The mean nearest-neighbour distance of Zr2Hf2CN3 (P3m1) is to be brought to 2.2540 Å, within 0.0006 Å. The required pressure is found by runs with PBEsol, done in VASP 6.6.1. Runs are possible only at 0, 1.5, 3 and 4.5 GPa.

The first run is made at 0 GPa. It gives 2.2582 Å. The present value is too high. The side to search is set by a known relation: pressure usually brings the atoms closer together. Accordingly 3 GPa is used. It yields 2.2504 Å. By a linear estimate, about 1.6 GPa is needed. This is rounded to 1.5 GPa. There, 2.2543 Å is obtained. This lies within the tolerance of the target. The search is finished after three runs.